We looked for a minimum direct gap of 0.7 eV, within 0.1 eV, among 12 crystals that contain zinc. One candidate at a time was calculated with r2SCAN in VASP 6.6.1.

The formation energy of each candidate is known from earlier calculations and is listed below.

```
candidate     structure  formation energy (eV/atom)
Zn2CdHg2S5         Imm2                     −0.6120
MgZn2Se3          P-3m1                     −0.8236
Sr2ZnAs2         I4/mmm                     −1.0471
ZnCd3Te2Se2        Amm2                     −0.6373
MgZn3O4             R3m                     −1.9661
MgZn2CdS4         I-42m                     −1.0882
Zn4HgTe5            I-4                     −0.4897
ZnSb               Pbca                     −0.0644
Zn2Cd2TeSeS2       Amm2                     −0.7304
Zn2CdTe3         C222_1                     −0.5585
Zn2CdHgS4            Cm                     −0.7005
MgZnAl4O8         F-43m                     −3.1368
```

Earlier results for crystals that contain zinc show that those with a higher formation energy mostly have a smaller minimum direct gap. This trend guides the choice of candidates.

1. The first calculation, for Sr2ZnAs2, gave 1.0 eV.
2. To lower the result, the next candidate needed a higher formation energy. MgZn2Se3, with −0.8236 eV/atom, gave 0.9 eV.
3. A straight line through the last two results puts the target at a formation energy of about −0.3766 eV/atom. Of the remaining candidates, Zn4HgTe5 comes nearest, at −0.4897 eV/atom, and it gave 1.3 eV.
4. For Zn4HgTe5, the result went in the wrong direction. The formation energy alone therefore does not settle the outcome. With the result above the target, we turned to ZnSb, whose formation energy of −0.0644 eV/atom is higher. It yielded 0.7 eV.

It is therefore the crystal that was looked for. The search required four runs.